Tuning the volume per atom of CuBr (zinc blende) by biaxial strain in the (001) plane

Runs with rev-vdW-DF2 in CP2K are used to find the biaxial strain in the (001) plane at which CuBr (zinc blende) reaches a volume per atom of 23.184 Å³. A deviation of up to 0.010 Å³ is accepted. Runs are possible only at 0, +1, +2 and +3 %.

First run: at 0 %, the value is 23.025 Å³. So far the result is too low. Since stretching a crystal usually gives it more volume, the next run uses +2 %. The result is 23.180 Å³. This is close enough to the target of 23.184 Å³. The search is complete.